**Protocol: setting the band gap of BaAlBO3F2 (P-62c) through the strain along [0001] under uniaxial stress**

Target: a band gap of 6.387 eV for BaAlBO3F2 (P-62c), within 0.010 eV, reached by adjusting the strain along [0001] under uniaxial stress. Method: PBEsol, in GPAW 26.7.0. Calculations are available only at the following settings: -1.5, -0.75, 0, +0.75 and +1.5 %.

At 0 %, the starting point, the calculation gives 6.291 eV. Since the result is too low and the direction of change is not yet known, a second setting, −1.5 %, is tested. It gives 6.385 eV. With this the target of 6.387 eV is met within the tolerance, and the search is complete.